### Matching a desired effective hole mass across crystals that contain indium

The question here is which of 11 crystals that contain indium has an effective hole mass of 0.07 mₑ, within 0.01 mₑ, with the effective hole mass calculated for one candidate at a time at the PBE+D3(BJ) level in SIESTA 5.4.2.

As a starting point, the minimum direct gap of every candidate is available from earlier calculations, and these values are given in the following table.

```
candidate	structure	minimum direct gap (eV)
AlInP2	P-4m2	1.83
Al2Ga2InSb5	Imm2	0.36
Ga4In4As3P5	Cm	0.53
Ga3InSe4	P3m1	0.48
InBSbP	R3m	0.77
GaIn2Se3	Cm	0.45
GaInSe2	Pmn2_1	0.43
GaInS2	P-3m1	1.08
Ga5InAs5P	Cm	0.32
GaInSeS	P-6m2	0.54
AlIn7P8	P-42m	0.98
```

For crystals that contain indium, earlier results show that the minimum direct gap and the effective hole mass mostly rise together, with a larger minimum direct gap usually coinciding with a larger effective hole mass, and the search made use of this. The first calculation, for GaInS2, returns 0.31 mₑ. Because the last value is too high, Ga5InAs5P is chosen next for its smaller minimum direct gap of 0.32 eV, yielding 0.07 mₑ. The crystal thus satisfies the requirement, and the search concluded after two runs.